The aim is to find the pressure at which Ge3SnSe2S2 (Imm2) has a lattice parameter b of 5.6885 Å, to within 0.0060 Å. Calculations were carried out with PBE in VASP 6.6.1. The available settings are limited to 0, 0.5, 1 and 2 GPa.

At 2 GPa, the initial calculation yields 5.6378 Å. So far the value is too low. It is known that pressure usually shortens the lattice parameters. The search therefore continues with 1 GPa, and the result is 5.6756 Å. From a linear estimate based on the last two runs, about 0.66 GPa is expected to give the target. The calculation is therefore run at 0.5 GPa and returns 5.7072 Å. Neither 0.5 GPa nor 1 GPa, the two neighbouring settings whose results enclose 5.6885 Å, comes within the tolerance. The nearer result belongs to 1 GPa and amounts to 5.6756 Å. A linear estimate between the two points gives about 0.80 GPa for the target.